AlGa2BN4 (Pm): biaxial strain in the (001) plane needed for a given minimum direct gap

Target: a minimum direct gap of 2.49 eV (within 0.03 eV) for AlGa2BN4 (Pm). The biaxial strain in the (001) plane is varied and each setting is calculated with LDA in SIESTA. The entries for this crystal cover -3, -2, -1 and 0 % and no other settings.

At 0 %, the starting point, the result is 2.62 eV.

A value above the target at the end of the range leaves only one direction open. The run with -2 % comes next and gives 2.29 eV.

By linear estimate from the last two runs, the target lies near -0.8 %. The run at -1 %, the closest setting available, gives 2.47 eV.

This satisfies the tolerance. No more settings are tried.